For MgO (rock salt), the volume per atom depends on the biaxial strain in the (111) plane. Using PBE in SIESTA, we search for the biaxial strain in the (111) plane that gives 9.49 Å³, within 0.03 Å³. Consider only -1.6, -0.8, 0, +0.8 and +1.6 %, since runs at any other setting are not possible here.

Start with +1.6 %. The result is 10.05 Å³. With the value too high, the next setting is chosen on the side indicated by the fact that stretching a crystal usually gives it more volume. This is +0.8 %, and the result is 9.91 Å³. Drawing a straight line through the last two results puts the target near −1.60 %. The closest setting available is −1.6 %. It gives 9.51 Å³. The value is accepted. In total, three runs were made.

All runs are tabulated below in the order performed.

```
strain (%),volume per atom (Å³)
1.6,10.05
0.8,9.91
-1.6,9.51
```